NiPtIr2Si4 (Pm): finding the biaxial strain in the (100) plane that gives a target mean nearest-neighbour distance

To find the biaxial strain in the (100) plane at which NiPtIr2Si4 (Pm) has a mean nearest-neighbour distance of 2.358 Å, within 0.001 Å, a series of r2SCAN calculations was run in VASP. Runs can be performed at -3, -2, -1 and 0 %, and at no settings in between.

Starting from −1 %, the first result is 2.367 Å. At this point the result is too high. It is known that stretching a crystal usually moves its atoms apart. This points the search toward −3 %, where the value is 2.348 Å.

According to a straight line through the previous two runs, the target lies at about −1.9 %. At −2 %, the setting closest to this, the calculation gives 2.358 Å. This meets the target of 2.358 Å within the tolerance, so the search stops after three runs.